To identify which of 9 crystals of four elements reaches a formation energy of -1.73 eV/atom within 0.06 eV/atom, the formation energy is calculated candidate by candidate with PBEsol as implemented in VASP.

The following table lists the candidates together with their volume per atom, taken from earlier calculations.

```
candidate   structure  volume per atom (Å³)
SrBiAsS6         P312                  25.2
Al3B3AsN5          Cm                  10.5
LaYGa2O6       P4/mmm                  11.2
Ba2NiPtO6        P3m1                  14.1
ZnCdHg2Te4      P-42m                  32.7
MgCuHBr2         P2/m                  19.3
CaHfAg7Hg3         Pm                  19.0
Ir3RuSi3Ge         R3                  13.4
MgZnSn2O6          Pm                  11.8
```

Earlier results for crystals of four elements show that those with a larger volume per atom mostly have a higher formation energy. This trend was used to guide the choice of candidates.

1. For SrBiAsS6, the first crystal calculated, the formation energy comes out as -0.30 eV/atom.
2. The value is too high, and Ba2NiPtO6, having a smaller volume per atom of 14.1 Å³, is therefore examined. It gives -1.72 eV/atom.

The target of -1.73 eV/atom is reached within the tolerance, and the search was completed after two runs with this crystal.